# Finding the share of La replaced by Y that gives LaAlO3 (cubic perovskite) a wanted mean nearest-neighbour distance

At which share of La replaced by Y does the mean nearest-neighbour distance of LaAlO3 (cubic perovskite) reach 2.050 Å, within 0.003 Å? To answer this, calculations with r2SCAN in the unnamed plane-wave code are run at several settings. A run is possible at each of 0, 25, 50, 75 and 100 %, and these are the only settings we can use.

At 50 %, the initial run gives a value of 2.019 Å. The result is too low, but a single run leaves the direction open. A second calculation at 100 % gives 1.993 Å. Turning back to the other side follows from the last step having gone the wrong way. At 0 % the result is 2.050 Å. That is within the tolerance around the target of 2.050 Å, which brings the search to an end.